Among 11 crystals of space group Cm, the aim is to find one with an estimated Vickers hardness of 4.10 GPa, within 0.20 GPa, by calculating the estimated Vickers hardness with MACE-MPA-0 in MACE for one candidate after another.

Values of the bulk modulus for all candidates are available from earlier calculations and appear below.

| candidate | bulk modulus (GPa) |
|---|---|
| GaIn5As6 | 52.95 |
| GaIn5Sb3As3 | 45.07 |
| Ge7C | 70.91 |
| Si5Ge3C2 | 91.28 |
| Si11Ge | 84.79 |
| GaInAs2 | 55.33 |
| Al3InSbAs3 | 62.61 |
| Al3In2As4P | 69.90 |
| Al6Ga2As7P | 81.16 |
| Si5Ge2C3 | 130.45 |
| AlGa3SbAs3 | 58.93 |

Among crystals of space group Cm, a higher bulk modulus has mostly gone with a higher estimated Vickers hardness in earlier results, and this guides the search.

The search starts with Si5Ge2C3, which gives 8.83 GPa. Since the result is too high, the next candidate has a lower bulk modulus. This is Al3In2As4P, at 69.90 GPa, and it gives 4.41 GPa. By a linear estimate from the last two results, the target corresponds to a bulk modulus of about 65.65 GPa. The closest remaining candidate, Al3InSbAs3 at 62.61 GPa, gives 4.21 GPa. Since this is within the tolerance of the target value, this crystal is the one that was looked for, found after three runs.